For W3MoSe8 (Imm2), the biaxial strain in the (010) plane is sought at which the minimum direct gap equals 1.14 eV, with a tolerance of 0.01 eV. The values are obtained from calculations with PBE+D3(BJ) in VASP. Only the settings -2.25, -1.5, -0.75 and 0 % are accessible to calculation.

The first run, at -2.25 %, gives 1.05 eV.

Because the initial run employed an extreme setting and its result fell short of the target, the search can continue in one direction only. The setting -1.5 % is taken next and yields 1.09 eV.

The last two runs, joined by a straight line, indicate the target at roughly -0.56 %. The closest setting that can be used is -0.75 %, where the result is 1.14 eV.

This value lies within the tolerance, and the search concludes.